The task is to find, among 12 crystals of space group P3m1, a crystal with a minimum direct gap of 1.848 eV, within 0.080 eV. Candidates are calculated one at a time with G0W0@PBE in VASP 6.6.1. Structural relaxation preceded these calculations and was carried out with PBEsol. Each candidate is listed below with its mean atomic mass, which is already known.

| candidate | mean atomic mass (u) |
|---|---|
| AlGaBAs3 | 55.4 |
| NaLiS2 | 23.5 |
| Al2InAsP2 | 50.9 |
| MgCdTe2 | 98.0 |
| Ca2SbI | 82.2 |
| NaAgB2H8 | 13.4 |
| KLiS2 | 27.5 |
| Zn3CdS4 | 54.6 |
| CdS | 72.2 |
| Mg4TeS3 | 40.1 |
| Zn3TeSeS | 72.5 |
| RbLiS2 | 39.1 |

The choice of candidates follows a trend seen in earlier results for crystals of space group P3m1, where a higher mean atomic mass mostly goes with a smaller minimum direct gap.

Candidate 1 is RbLiS2, and the result is 3.107 eV. This is above the target, so the next candidate has a higher mean atomic mass: CdS, with a mean atomic mass of 72.2 u. It gives 1.884 eV. This lies inside the tolerance, which identifies this crystal as the one sought.